The question is which pressure brings the change in volume per atom of W2Mo2SeS7 (P3m1) to -2.805 %, within 0.100 %. Each run uses PET-OMat-S+D3(BJ) in UPET 0.3.1. Runs can be made at 0.5, 1, 1.5 and 2 GPa and at no other settings.

The search starts at 0.5 GPa and gets -1.011 %.

The first run used the extreme setting and gave a value that is too high, so only settings on one side remain. The next is 1.5 GPa, which gives -2.753 %. That meets the target: at 1.5 GPa, the result is -2.753 %, against -2.805 %, after two runs.